Can one of 11 crystals of space group I4_1/a that contain oxygen reach a bulk modulus of 160.5 GPa? A match within 7.0 GPa counts. We test candidates one after another with PBEsol, run in VASP 6.6.1. For each candidate, the volume per atom comes from earlier calculations. They are listed here.

| candidate | volume per atom (Å³) |
|---|---|
| AgIO4 | 13.5 |
| BiAsO4 | 12.7 |
| CaMoO4 | 12.8 |
| ZrGeO4 | 10.4 |
| NaIO4 | 13.9 |
| BaMoO4 | 16.3 |
| AgTcO4 | 13.1 |
| InAsO4 | 10.9 |
| BaTeO4 | 16.6 |
| SrMoO4 | 14.4 |
| HfSiO4 | 9.6 |

Earlier results give a useful hint, at least for crystals of space group I4_1/a that contain oxygen. The volumes per atom and bulk moduli mostly move in opposite directions. So a candidate with a larger volume per atom likely has a lower bulk modulus.

1. The search begins with HfSiO4. The calculation gives 256.9 GPa.
2. To bring the value down, we need a larger volume per atom. BiAsO4 has 12.7 Å³ and gives 139.9 GPa.
3. That is too low. So the next crystal should have a smaller volume per atom. We pick InAsO4, with 10.9 Å³. It gives 157.6 GPa.

So the search has found its crystal. It took three runs.